## Finding the pressure that gives Cd2AsCl (R-3m) a chosen lattice parameter a

For Cd2AsCl (R-3m), the goal is a lattice parameter a of 4.15 Å, with a tolerance of 0.01 Å. The setting to vary is the pressure, and each run is a PET-OMat-S calculation in UPET 0.3.1. The available runs cover 0, 2, 4 and 6 GPa and nothing in between.

The search opens at 0 GPa, where the result is 4.19 Å. The value so far is too high. Since pressure usually shortens the lattice parameters, the next setting to try is 2 GPa, which gives 4.15 Å. This lies close enough to the target to end the search.